**Locating a target band gap among crystals that contain germanium**

A band gap of 1.600 eV, within 0.200 eV, is sought among 14 crystals that contain germanium, calculating the candidates one by one with TASK in GPAW. The crystal structures had been relaxed beforehand with HSE06.

The candidates and their known mean atomic mass are these:

| candidate | structure | mean atomic mass (u) |
|---|---|---|
| GePb3Te4 | R3m | 151 |
| Zn2GeO4 | I-42d | 38 |
| Zr3Mn3Ir3SiGe2 | Imm2 | 99 |
| GePbTe2 | Pm | 134 |
| SiGe4Sn3C8 | Fmm2 | 48 |
| Cu2GePbSe2S2 | C2 | 79 |
| Mg2SiGeO6 | C2/m | 25 |
| GeTe | R3m | 100 |
| Cd2Ag4GeSnS8 | Pm | 69 |
| HfGeO4 | I4_1/amd | 53 |
| SiGe | P-3m1 | 50 |
| Ge3PbTe4 | Cm | 117 |
| CdAg2GeS4 | Pmn2_1 | 66 |
| Si3Ge4SnC8 | Fmm2 | 37 |

Among crystals that contain germanium, a higher mean atomic mass has mostly come with a smaller band gap in earlier results, which guides the selection. Starting with GePbTe2, the result is 1.253 eV. The result is too low, which points to a lower mean atomic mass. The next candidate is therefore Ge3PbTe4, with a mean atomic mass of 117 u, and it gives 1.057 eV. Contrary to the rule of thumb, Ge3PbTe4 lies further from the target, which shows that the mean atomic mass does not decide alone. The search continues. Since the result is too low, GeTe is taken next, with its lower mean atomic mass of 100 u. It gives 0.793 eV. For GeTe, the result departs from the target despite the rule of thumb. The mean atomic mass is evidently not the only factor, and the search proceeds. Since the result is too low, Cu2GePbSe2S2 is taken next, with its lower mean atomic mass of 79 u. It gives 1.288 eV. A straight line through the last two results puts the target at a mean atomic mass of about 66 u. Of the crystals left, CdAg2GeS4 comes nearest, at 66 u, and gives 1.866 eV. Drawn through the last two results, a straight line meets the target at a mean atomic mass of about 72 u. Nearest among those left is Cd2Ag4GeSnS8, at 69 u. It yields 1.676 eV. This crystal is therefore the one sought, found after six runs.